Finding the biaxial strain in the (001) plane that gives GaAlSb2 (P-4m2) the wanted minimum direct gap

Goal: find the biaxial strain in the (001) plane at which the minimum direct gap of GaAlSb2 (P-4m2) reaches 0.929 eV, within 0.020 eV. Calculations with r2SCAN in VASP answer this. Possible settings: -1.2, 0, +1.2 and +2.4 % only.

First run at 0 % gives 0.863 eV. That is too low, and one run does not show which way to go, so a second run is made at +1.2 %. It gives 0.689 eV. Reversing direction, the run at -1.2 % gives 0.918 eV. This is within the tolerance, so the search ends.